Here the goal is an ionisation energy of 8.132 eV, to within 0.100 eV, and the candidates are 13 sheets that contain chlorine. Using LDA in VASP, we calculate them one at a time. The structures themselves were not relaxed in these calculations. That step had been done earlier with PBE+D3(BJ).

From previous calculations, the candidates have these values of band gap:

| candidate | form | band gap (eV) |
|---|---|---|
| CdBiClO2 | 2 layers | 2.90 |
| CuTe2Cl | 2 layers | 0.61 |
| NaBiCl4 | 2 layers | 2.61 |
| Ga2Te2ICl | 4 layers | 1.37 |
| Re3Se4Cl | 2 layers | 1.03 |
| Bi2PICl2 | 2 layers | 0.96 |
| LuYCl6 | 4 layers | 4.56 |
| NaNbCl6 | single layer | 2.19 |
| In2NCl | 2 layers | 0.96 |
| AlAgCl4 | single layer | 3.00 |
| CdCl2 | single layer | 3.70 |
| BiClO | 2 layers | 2.54 |
| MgCdCl4 | 5 layers | 3.67 |

Previous results give us a rule of thumb for sheets that contain chlorine. When their band gap is larger, their ionisation energy is mostly higher too, and this guides the choice.

First up is NaNbCl6, and its ionisation energy is 7.780 eV.

That is too low, so the next pick has a larger band gap: NaBiCl4, at 2.61 eV. It gives 7.722 eV.

The result for NaBiCl4 moved away from the target, against the rule of thumb, so the band gap is not all that counts. The search goes on. Since the value falls short, we look for a larger band gap and choose AlAgCl4, with 3.00 eV. Its result is 6.609 eV.

So AlAgCl4 went the wrong way. The rule of thumb does not always hold, and the band gap is only part of the picture. Since the value falls short, we look for a larger band gap and choose LuYCl6, with 4.56 eV. Its result is 8.322 eV.

That is too high, so the next pick has a smaller band gap: CdCl2, at 3.70 eV. It gives 8.161 eV.

With this result, the search is over: this is the crystal we wanted, found after five runs.